We sought the biaxial strain in the (001) plane at which LaIr2 (cubic Laves) had a volume per atom of 18.806 Å³, within 0.040 Å³, and answered the question with PBE in GPAW. No settings other than -4.5, -3, -1.5 and 0 % could be used for the runs.

A first run was made at 0 %. It gave 19.287 Å³. The current result was too high. As stretching a crystal usually gives it more volume, the setting was moved to -1.5 %, where the value came out at 19.045 Å³. A linear estimate from the last two runs placed the target near -3.0 %. The run was made at the nearest available setting, -3 %, and gave 18.802 Å³. This result met the target of 18.806 Å³ within the tolerance, which ended the search after three runs.